For LiSiNO (Pca2_1) we search for the thickness of a film with (100) faces that gives a surface energy of 1.747 J/m² within 0.010 J/m². Each run is a PET-OMat-S+D3(BJ) calculation in UPET 0.3.1. The setup allows runs at 5.2, 7.8, 10.4 and 13 Å and at nothing in between.

A first calculation at 10.4 Å yields 1.965 J/m².

We are above the target and do not yet know which way to move. So the next run is at 7.8 Å, which gives 1.954 J/m².

The value moved toward the target but did not reach it, so we push on to 5.2 Å. The result is 1.752 J/m².

The result lies within the tolerance, and we stop the search at this point.